**Formation energy across crystals of space group Imm2 that contain selenium: looking for a match to the target**

Among 10 crystals of space group Imm2 that contain selenium, the task is to find one with a formation energy of -0.4006 eV/atom, within 0.0400 eV/atom. Candidates were run with PET-OMAD-S in UPET 0.3.1, one by one.

For each candidate the mean atomic mass is already known. It is listed here.

```
candidate    mean atomic mass (u)
ZrHfSi2SeS                     73
Cd4HgTe3Se2                   119
Hg3SeS2                       124
Sc2GeTe2Se2                    82
Sn2Pb6SeS7                    112
Na2BiSbSeS3                    69
Ti2SeS                         52
SbAsTe2Se                     106
Na2Sb2SeS3                     58
Zn3Se2S                        64
```

Within crystals of space group Imm2 that contain selenium, the mean atomic mass and the formation energy have mostly risen together in earlier results: a higher mean atomic mass, a higher formation energy. That helps decide where to look.

The search begins with Hg3SeS2, which gives -0.1902 eV/atom. The result lies above the target. We therefore moved to a lower mean atomic mass and tried Sn2Pb6SeS7 (112 u), which gives -0.5214 eV/atom. A linear estimate from the last two results points to a mean atomic mass near 116 u. The closest remaining candidate is Cd4HgTe3Se2, at 119 u, which yields -0.3929 eV/atom. The search is finished: this is the crystal that was sought, found after three runs.